Adjusting the biaxial strain in the (0001) plane to reach a target maximum zone-centre phonon frequency without LO shift in WMoS4 (P-6m2)

The task was to determine the biaxial strain in the (0001) plane that brings the maximum zone-centre phonon frequency without LO shift of WMoS4 (P-6m2) to 469.0 cm⁻¹ within 0.9 cm⁻¹. I used LDA in GPAW 26.7.0 for this. Only the settings -2, -1, 0, +1 and +2 % can be run, and no values in between.

A first run at 0 % gave a value of 473.0 cm⁻¹. Since the value was too high and the direction was not yet known, I made a second run at -2 %, obtaining 480.8 cm⁻¹. A linear estimate based on the last two runs gives about +1.0 %, so I took the nearest available setting, +1 %. It gave 468.5 cm⁻¹. As this is within the tolerance, no further runs were needed. The search took three runs in total.

I have collected all of these runs in the following table, in chronological order.

| strain (%) | max. phonon at Γ, no LO shift (cm⁻¹) |
|---|---|
| 0 | 473.0 |
| -2 | 480.8 |
| 1 | 468.5 |